## Finding the share of Al replaced by Na that gives Al2Cu (I4/mcm) a target lattice parameter a

The task is to find the share of Al replaced by Na that gives Al2Cu (I4/mcm) a lattice parameter a of 6.060 Å, to within 0.003 Å. The runs use PET-OMat-S in UPET. Calculations are available only at the following settings: 0, 3.12, 6.25 and 25 %.

A first calculation at 25 % yields 6.154 Å.

Starting at an extreme setting gave a value above the target. The remaining candidates therefore all lie on one side, and 6.25 % is tried next. The result is 6.060 Å. This lies within the tolerance of the target, so the search ends after two runs.